Problem: from 10 crystals that contain germanium, find a crystal with a band gap of 0.45 eV (tolerance 0.04 eV). The band gap is computed with TASK in GPAW 26.7.0 for one candidate at a time. Structural relaxation preceded the calculations and was done with rev-vdW-DF2. For all candidates the mean atomic mass is known in advance:

```
candidate,structure,mean atomic mass (u)
Ge2SeS,P2_1/m,64.07
InTlGeI3Cl3,R3m,97.65
Ge2SeS,Pmc2_1,64.07
ScGe2SbTe5,P3m1,105.55
Ge8Se7S,Cm,72.87
ScGe2SbS5,P3m1,52.48
GeSnO2,Cmc2_1,55.83
Ge5Sn3TeSe7,Pm,87.48
CrGeTe3,R-3,101.49
Y2Ge2O5,P-3m1,44.79
```

For crystals that contain germanium, earlier results suggest that a higher mean atomic mass usually comes with a smaller band gap, so the choice follows that trend. The search begins with CrGeTe3, and the result is 0.36 eV. Since the value falls short of the target, we turn to a crystal with a lower mean atomic mass, Ge5Sn3TeSe7 (87.48 u). Its result is 1.11 eV. A linear estimate places the target near a mean atomic mass of 99.81 u. The next candidate is InTlGeI3Cl3 (97.65 u), the closest of those remaining, with a result of 0.47 eV. Its result lies within the tolerance, so this is the crystal that was looked for.